Determination of the isotropic strain that sets the shortest interatomic distance of HfO2 (fluorite)

This section determines the isotropic strain for which HfO2 (fluorite) has a shortest interatomic distance of 2.134 Å, with a tolerance of 0.002 Å. The calculations were done with the unnamed plane-wave code at the PBEsol level. Permitted settings for the runs: -3, -2.5, -2, -1.5, -1, -0.5, 0, +0.5, +1, +1.5, +2 and +3 %.

At 0 %, the calculated value is 2.184 Å.
Given that the present value is too high and that stretching the lattice lengthens the bonds, the appropriate next setting is -1 %. It gives 2.162 Å.
A straight line through the last two runs reaches the target at about -2.27 %. The nearest available setting is -2.5 %, which gives 2.129 Å.
The target is bracketed by -2.5 % and -1 %. A run at -1.5 %, which lies between the two, gives 2.151 Å.
The target lies between the results at -2.5 % and -1.5 %, so the next run is at -2 %, between them. It gives 2.140 Å.
Settings -2.5 % and -2 % are adjacent among those available, and the target of 2.134 Å lies between their results. Neither result is within the tolerance. The closest is that of -2.5 %, at 2.129 Å. Linear interpolation between the two results reaches 2.134 Å at about -2.27 %.